Searching films that contain gallium for a given ionisation energy

Which crystal, of 9 films that contain gallium, reaches an ionisation energy of 5.11 eV, within 0.06 eV? Candidates are calculated singly with SCAN in VASP. The crystal structures were relaxed beforehand with r2SCAN.

From earlier calculations, the band gap is known for every candidate:

| candidate | crystal structure | film | band gap (eV) |
|---|---|---|---|
| Ga2InAs3(010) | Imm2 | 18.7 Å | 0.761 |
| Al2GaSb3(11-20) | P3m1 | 6.5 Å | 0.181 |
| AlGa2B3N6(010) | Cm | 4.3 Å | 1.037 |
| AgGaS2(110) | I-42d | 4.1 Å | 2.860 |
| GaAlAs2(100) | Pmn2_1 | 4.0 Å | 2.011 |
| Sr2TaGaO6(100) | I4/m | 11.1 Å | 3.691 |
| GaInSb2(11-20) | R3m | 9.1 Å | 0.699 |
| AlGa2Sb3(11-20) | P3m1 | 8.8 Å | 0.794 |
| Ga2InSb3(100) | I-4m2 | 8.9 Å | 0.528 |

Earlier results for films that contain gallium show that those with a larger band gap mostly have a higher ionisation energy. This guides the choice of candidate.

The first candidate is Ga2InSb3(100), with an ionisation energy of 4.60 eV.

Too low. Next comes AlGa2B3N6(010), with a larger band gap of 1.037 eV. Result: 5.14 eV.

The result lies within the tolerance, so this is the crystal being sought.